**Finding a crystal with a given minimum optical phonon frequency among crystals of space group P2_1/m**

The goal is a minimum optical phonon frequency of 110 cm⁻¹, within 2 cm⁻¹. The candidates are 12 crystals of space group P2_1/m. We compute them one by one using MACE-MPA-0 in MACE. The table below lists the bulk modulus for each candidate. These values come from earlier calculations.

```
candidate,bulk modulus (GPa)
Pd2SiGe,125.3
Pd3Ir,198.2
ZrHfCN,263.0
Ir2SiGe,187.8
ZrHfPtP,154.6
NiPdSi2,158.5
Ge2SnN4,159.3
Co2PdPt,208.3
CoPdSi2,164.0
Zr2HfN3,257.4
Ti3CN2,276.1
PdPtSiGe,141.0
```

We can lean on earlier results for crystals of space group P2_1/m. In those, the minimum optical phonon frequency is mostly higher where the bulk modulus is higher. So we pick candidates with that in mind. Take Zr2HfN3 first. It gives 93 cm⁻¹. The result is too low, so the next bulk modulus should be higher. Ti3CN2 has 276.1 GPa. It gives 164 cm⁻¹. The last two results define a straight line. That line reaches the target near a bulk modulus of 261.9 GPa. So we take ZrHfCN, at 263.0 GPa, and get 109 cm⁻¹. That result falls inside the tolerance. The search ends here with this crystal, after three runs.